Tuning the volume per atom of Ti2Nb2VN5 (I4mm) through the biaxial strain in the (100) plane

We searched for the biaxial strain in the (100) plane that gave Ti2Nb2VN5 (I4mm) a volume per atom of 10.028 Å³, within 0.020 Å³. The calculations used PET-OMat-S in UPET. We could run the calculations at -2, -1, 0, +1 and +2 % and at no other settings.

A first run at 0 % came out at 10.140 Å³.

So far the result was too high. It is known that stretching a crystal usually gives it more volume. That pointed to −1 % as the next setting. The run gave 10.022 Å³.

That met the tolerance. The search was over after two runs.

The runs, interpolated, put exactly 10.028 Å³ at about −0.95 %.